## Finding the pressure that gives SiO2 (P6_322) a target lattice parameter c

The target is a lattice parameter c of 8.602 Å for SiO2 (P6_322), within 0.004 Å. We calculate with BLYP in Quantum ESPRESSO 7.5 to locate the pressure that gives it. Runs are available at 0, 2, 4, 6 and 8 GPa and at no other setting.

We start at 0 GPa and obtain 8.670 Å. With the value too high, the study turns to the side that the physics favours, because pressure usually shortens the lattice parameters. It runs 2 GPa and obtains 8.646 Å. The linear estimate from the last two runs points to about 5.7 GPa, so we run at 6 GPa, the closest available setting. It yields 8.603 Å. That meets the target of 8.602 Å within the tolerance, and the search stops after three runs.